This search looks for the biaxial strain in the (0001) plane that gives Pd4Se3S5 (R3) a strain normal to the plane of 1.343 %, allowing 0.200 %. All runs are done in GPAW with r2SCAN. Only the settings -1.6, -0.8, +0.8 and +1.6 % are accessible to the calculations.

At +1.6 %, the first calculation yields -1.638 %. So far the result is too low. It is known that a crystal that is stretched in a plane usually gets thinner across it. The next setting is therefore -0.8 %, and it yields 0.845 %. Fitting a straight line to the last two results puts the target near -1.28 %. The run is made at -1.6 %, the nearest available setting, and gives 1.710 %. The target of 1.343 % lies between the results for -1.6 % and -0.8 %, two neighbouring settings, but neither result is within the tolerance. The search ends without a match. The closest result is 1.710 %, from -1.6 %. A straight line between the two results reaches 1.343 % at about -1.26 %.

The table that follows summarizes every run, in the order in which it was made.

| strain (%) | normal strain (%) |
|---|---|
| 1.6 | -1.638 |
| -0.8 | 0.845 |
| -1.6 | 1.710 |